The share of Ge replaced by C is sought at which the volume per atom of SiGe (zinc blende) comes to 12.49 Å³ (tolerance 0.60 Å³). Method: PBE in CP2K 2026.2. Only the settings 0, 25, 50, 75 and 100 % are available for runs.

A first run at 100 % yields 10.47 Å³. With the extreme setting the value is too low, which leaves settings on one side only. 50 % comes next and gives 15.37 Å³. Drawing a straight line through the last two results gives roughly 79 %. The closest setting, 75 %, yields 12.87 Å³. This is within the tolerance of the target, so the search ends.